The pressure at which TaAlO4 (P-4m2) has a lattice parameter a of 3.383 Å (tolerance 0.001 Å) is determined from a series of PBEsol calculations with GPAW 26.7.0. Calculations are available only at 0, 1.5, 3, 4.5 and 6 GPa.

Starting at 0 GPa, the value obtained is 3.388 Å. It is known that pressure usually shortens the lattice parameters. As the value so far is too high, the search continued with 1.5 GPa. The result was 3.382 Å. This meets the target within the tolerance. No further runs were made. Exactly 3.383 Å corresponds, by interpolation between the runs, to about 1.25 GPa.